Out of 13 crystals of space group P-6m2 that contain nitrogen, one is sought whose bulk modulus equals 337.1 GPa within 8.0 GPa. The bulk modulus is computed candidate by candidate with PBEsol in the unnamed plane-wave code. Earlier calculations give the formation energy of each candidate. The values are listed below.

| candidate | formation energy (eV/atom) |
|---|---|
| Nb3MoN4 | -1.0573 |
| HfTiN2 | -1.7953 |
| Ta3MoN4 | -1.1241 |
| Ta2Nb2VN5 | -1.3051 |
| HfMo3N4 | -0.6683 |
| TaNb4C2N3 | -0.9102 |
| Sc5GaN6 | -1.6317 |
| Ta3VN4 | -1.3024 |
| Sc2GaN3 | -1.3374 |
| ZrHfNb2N4 | -1.5641 |
| Nb4MoC2N3 | -0.9053 |
| TaW2N3 | -0.6104 |
| V3MoN4 | -1.1862 |

Earlier results for crystals of space group P-6m2 that contain nitrogen show that a higher formation energy mostly goes with a higher bulk modulus. This trend guides the choice of candidates.

The first candidate is TaNb4C2N3. Its bulk modulus comes out as 319.3 GPa.

Since the result is too low, a candidate with a higher formation energy is chosen. Nb4MoC2N3 has a formation energy of -0.9053 eV/atom and gives 333.4 GPa.

This crystal meets the target of 337.1 GPa within the tolerance. Two runs were needed in total.